Here we search for the biaxial strain in the (0001) plane at which the volume per atom of In2Se2S (P-3m1) equals 24.070 Å³ to within 0.070 Å³, using PBE+D3(BJ) in VASP. The workflow supports runs at -2, -1, 0, +1 and +2 % and at no other settings.

Our first run is at 0 % and gives 24.629 Å³. The value so far is too high. Since stretching a crystal usually gives it more volume, the next setting to try is -1 %, which gave 24.292 Å³.

Following a straight line through the last two runs, the target falls at about -1.7 %. So the next run is at -2 %, the nearest available setting, giving 23.941 Å³. No available setting meets the target. The neighbouring settings -2 % and -1 % bracket 24.070 Å³, yet both miss the tolerance. Of the two, -2 % comes closest at 23.941 Å³, and linear interpolation puts the target at about -1.6 %.